The question was which of 10 crystals of space group C2/c had a density of 2.30 g/cm³, within 0.50 g/cm³. The density was calculated for one candidate at a time with PBE in the unnamed code. For all candidates, the mean atomic mass had already been established. It is listed below.

```
candidate  mean atomic mass (u)
Al                           27
NbC2                         39
Ta                          181
W                           184
Ge                           73
Ba                          137
Mg5Se2                       40
MoS2                         53
TiTl2Te3                    140
Al5P2                        28
```

In selecting candidates, I relied on the trend found earlier for crystals of space group C2/c: those with a higher mean atomic mass mostly showed a higher density. For the first candidate, W, the calculation gave a density of 17.61 g/cm³. As the result lay above the target, Al was taken next for its lower mean atomic mass of 27 u, and it gave 2.65 g/cm³. This crystal met the target within the tolerance, which concluded the search after two runs.